Candidates: 12 crystals that contain lutetium. Target: a longitudinal speed of sound of 5.0 km/s, within 0.1 km/s. Method PBEsol, code unnamed, one candidate per run. The table lists the volume per atom of every candidate, taken from earlier calculations.

| candidate | structure | volume per atom (Å³) |
|---|---|---|
| LaLu2YO6 | Pm | 13.602 |
| NaLuRhSb | F-43m | 18.565 |
| LuZrN2 | R-3m | 12.273 |
| Lu2Sn2O7 | C2/m | 15.439 |
| Lu2O3 | P-4m2 | 14.434 |
| CsLuS2 | R-3m | 26.721 |
| Lu2ScAlO6 | P-6m2 | 12.118 |
| Lu3Sb2S | P-3m1 | 24.058 |
| LaLuO3 | P-6m2 | 19.603 |
| LuYB4C4 | P4/m | 9.724 |
| LuYTa2O8 | C2 | 11.889 |
| LuSc2F9 | Cmmm | 17.269 |

For crystals that contain lutetium, previous results link a larger volume per atom to a lower longitudinal speed of sound in most cases, which informs the next choice.

The first candidate is Lu2O3, with a calculated longitudinal speed of sound of 4.6 km/s. This is too low, so the next candidate has a smaller volume per atom: LuZrN2, with 12.273 Å³. It gives 6.8 km/s. The straight line through the last two results reaches the target at a volume per atom of about 14.041 Å³, and LaLu2YO6 (13.602 Å³) is closest among those left. It gives 5.0 km/s. This crystal meets the criterion, so no further candidates are checked.